### Identifying a crystal with a prescribed minimum direct gap among crystals of space group I-4

To find a crystal among 10 crystals of space group I-4 whose minimum direct gap equals 1.3 eV within 0.1 eV, we calculated the minimum direct gap candidate by candidate using PBE in VASP. The crystal structures used in these calculations had been relaxed beforehand with PBEsol.

The known values of the mean atomic mass for the candidates are collected in the following table.

| candidate | mean atomic mass (u) |
|---|---|
| ScInCu2S4 | 51.89 |
| ZrHf2TiS8 | 62.71 |
| Au2GePbSe4 | 123.71 |
| Zr2HfSnO8 | 50.64 |
| Li2CdSiSe4 | 58.78 |
| CsAs4F13 | 37.75 |
| MgZn4S5 | 44.61 |
| ZrHf2TiO8 | 52.01 |
| ZrHf2TiSe8 | 93.99 |
| Li2GePbSe4 | 76.20 |

Earlier results for crystals of space group I-4 show that those with a higher mean atomic mass mostly have a smaller minimum direct gap, and this trend guided the choice among the candidates.

The search started with CsAs4F13, whose minimum direct gap comes out as 5.5 eV.

This is above the target, so we turned to a crystal with a higher mean atomic mass, namely ZrHf2TiSe8 (93.99 u), which gives 0.2 eV.

A straight line through the last two results puts the target at a mean atomic mass of about 82.32 u. Of those left, Li2GePbSe4 comes nearest (76.20 u), and it gives 1.2 eV.

This candidate is accordingly the crystal in question, which brought the search to an end.